Which of 14 crystals that contain rhodium has a mean nearest-neighbour distance of 2.73 Å, within 0.03 Å, is determined by calculating the mean nearest-neighbour distance of one candidate at a time with PBE in VASP. For each candidate, the mean atomic mass is known in advance. The values are as follows.

```
candidate     structure  mean atomic mass (u)
MnCd2Rh         Heusler                 95.67
Hf3Rh3SiGe2         P-6                113.06
RhBi          NiAs type                155.94
Fe2CoNiPt3Rh         Pm                114.68
Al8Cu2PtRh         C222                 53.41
LiAg3Rh2O6         C2/m                 52.70
Fe2CoPt3Rh2        Pmm2                120.21
Al8CoCuPtRh        Cmmm                 53.03
TiAlCuRh           P4mm                 60.33
Sc2FeCoRh2         C2/m                 68.42
CeIn5Rh          P4/mmm                116.73
AgPtRh3             R3m                122.34
ZnCuRh4O8         F-43m                 47.75
LiRhO2             R-3m                 35.46
```

Within crystals that contain rhodium, earlier results associate a higher mean atomic mass mostly with a larger mean nearest-neighbour distance, which guides the choice.

Starting with ZnCuRh4O8, the calculated mean nearest-neighbour distance is 2.04 Å. This is below the target, so a crystal with a higher mean atomic mass is taken next: RhBi, with a mean atomic mass of 155.94 u. It gives 2.80 Å. With the value too high, the next choice is AgPtRh3, whose mean atomic mass of 122.34 u is lower. The calculation gives 2.71 Å. This meets the target within the tolerance, and the crystal sought is thus identified.